## Searching films with (001) faces for a chosen ionisation energy

Among 11 films with (001) faces, we looked for a crystal whose ionisation energy came to 6.137 eV, to within 0.200 eV, running r2SCAN in VASP for one candidate at a time. The geometries came from an earlier relaxation with PBE.

Here is the band gap for each candidate, as known from earlier calculations.

```
candidate,crystal structure,film,band gap (eV)
Ge5S2O8(001),–,"9 Å, S at the surface",1.889
TaAlO4(001),C2/m,6.2 Å,4.786
PbS(001),rock salt,15.0 Å,1.121
Na4IrO4(001),I4/m,4.8 Å,1.323
MgS(001),rock salt,7.8 Å,3.391
MgH2(001),rutile,6.0 Å,4.157
SiO2(001),P4_12_12,5.3 Å,3.930
MgTiO3(001),C2/m,17.8 Å,2.527
SnSe2(001),Fd-3m,11.1 Å,0.453
Ag2CO3(001),P2_1/m,5.0 Å,1.807
Al4GeO8(001),C2/m,22.8 Å,2.524
```

Among films with (001) faces, earlier results showed a larger band gap mostly going with a higher ionisation energy, and that guided which candidate we picked.

First up was SiO2(001). Its ionisation energy was 8.303 eV. That was too high, so the next crystal had a smaller band gap. It was Ag2CO3(001), with 1.807 eV, and it gave 6.013 eV. That matched 6.137 eV, which made this the crystal we had been after.